### Identifying a crystal with a specified minimum direct gap among crystals of space group C2/m

The aim is to find which of 11 crystals of space group C2/m has a minimum direct gap of 2.962 eV, within 0.070 eV. The minimum direct gap is calculated for one candidate at a time with PBE in CP2K 2026.2. Structural relaxation had been carried out beforehand with PBE+D3(BJ).

The mean atomic mass of each candidate is already known and is listed below.

| candidate | mean atomic mass (u) |
|---|---|
| TaSbF8 | 45 |
| SnSeS | 77 |
| WMoTeSe3 | 107 |
| TiZnO3 | 32 |
| WTeS | 114 |
| WSeS | 98 |
| Zr2Hf3S10 | 69 |
| WMoTe4 | 132 |
| HfSn2S6 | 68 |
| ScAuI4 | 125 |
| ZrHfSi2O8 | 38 |

For crystals of space group C2/m, earlier results indicate that the minimum direct gap is mostly smaller when the mean atomic mass is higher. This rule guided the next choice.

1. The first candidate is TaSbF8, with a minimum direct gap of 1.307 eV.
2. The value is under the target. Next is TiZnO3, whose mean atomic mass is lower, at 32 u. The result is 2.982 eV.

This crystal is therefore the one that was looked for.